We want the volume per atom of W3MoTe4Se4 (Pmm2) to be 21.961 Å³, give or take 0.020 Å³. The setting we change is the strain along [001] under uniaxial stress. Each run is a PBE+D3(BJ) calculation in GPAW 26.7.0. Keep the available settings in mind. They are -3, -2, -1 and 0 %, and nothing in between.

The first run, at −2 %, gives 21.823 Å³. The last value was too low. Since stretching a crystal usually gives it more volume, the right move is toward 0 %. The result there is 22.089 Å³. Using a straight line through the last two runs, we expect the target near −1.0 %. The closest setting is −1 %, and it gives 21.955 Å³. Target met: −1 % gives 21.955 Å³. In total we made three runs.